**A search among crystals of space group Cm that contain phosphorus for a given shear modulus**

The search covers 16 crystals of space group Cm that contain phosphorus, with a target shear modulus of 42.45 GPa and a tolerance of 0.90 GPa. The shear modulus of one candidate at a time is calculated with PBE in the unnamed code.

For each candidate, the mean nearest-neighbour distance from previous calculations is given in the table below.

```
candidate      mean nearest-neighbour distance (Å)
AlGa2B3P6                                    2.085
AlGaIn2AsP3                                  2.452
Ca2Be4As3P                                   2.410
Al2GaAs2P                                    2.420
AlGaIn2P4                                    2.432
Al5InAs5P                                    2.454
Al3In3Bi3As2P                                2.567
Ga2In3As2P3                                  2.480
Ga5InP6                                      2.393
AlIn3Sb2P2                                   2.565
Al4In2As5P                                   2.470
Ga2AsP                                       2.411
Al2AsP                                       2.409
Al3GaSbAs2P                                  2.471
Al6SbAs3P2                                   2.445
AlInSbP                                      2.528
```

In earlier results for crystals of space group Cm that contain phosphorus, the shear modulus is mostly lower when the mean nearest-neighbour distance is larger. This relation is used to select the next candidate. First, Al3In3Bi3As2P is calculated. Its shear modulus is 23.10 GPa. Since the value falls short of the target, a crystal with a smaller mean nearest-neighbour distance is chosen next. This is Al2AsP, at 2.409 Å, which gives 43.31 GPa. This matches the target within the tolerance, so this crystal is the one sought.